**Adjusting biaxial strain in the (10-10) plane to reach a target mean nearest-neighbour distance for SiC (R3m)**

The aim here is to find the biaxial strain in the (10-10) plane for which SiC (R3m) has a mean nearest-neighbour distance of 1.892 Å, to within 0.001 Å. Calculations were carried out with VASP 6.6.1 at the PBEsol level. Runs are available at -0.8, 0, +0.8 and +1.6 % and at no other settings.

Starting at 0 %, we obtain 1.886 Å.

Because stretching a crystal usually moves its atoms apart, a result that is too low points towards +1.6 %. The calculation at that setting gives 1.892 Å.

As this falls within the tolerance, the search stops, having taken two runs in total.